## Target mean nearest-neighbour distance of Zn6Ni5Au (Pmmm): scan over biaxial strain in the (100) plane

This search looked for the biaxial strain in the (100) plane at which Zn6Ni5Au (Pmmm) had a mean nearest-neighbour distance of 2.5010 Å, within 0.0005 Å. All runs used PBEsol in VASP. Runs could be carried out only at 0, +1, +2 and +3 %.

Starting at +1 %, the calculation returned 2.5077 Å. This came out too high, but one run alone did not show the direction, so a second run followed at +3 %, giving 2.5011 Å. The value fell within the tolerance around the target of 2.5010 Å, which ended the search.